Which pressure brings the volume per atom of AlB3P2N2 (R3m) to 10.32 Å³, within 0.02 Å³, was established by successive GFN1-xTB calculations with tblite. Calculations are available only at 0, 3, 6 and 9 GPa, so the search is confined to these settings.

The search begins at 0 GPa, where the value is 10.49 Å³. It is known that pressure lowers the volume per atom. As the result so far was too high, the search continued with 6 GPa, yielding 10.16 Å³. From the last two runs, a linear estimate puts the target at roughly 3.1 GPa. The closest setting that can be used is 3 GPa, where the value is 10.31 Å³. That result falls within the tolerance, which brought the search to an end.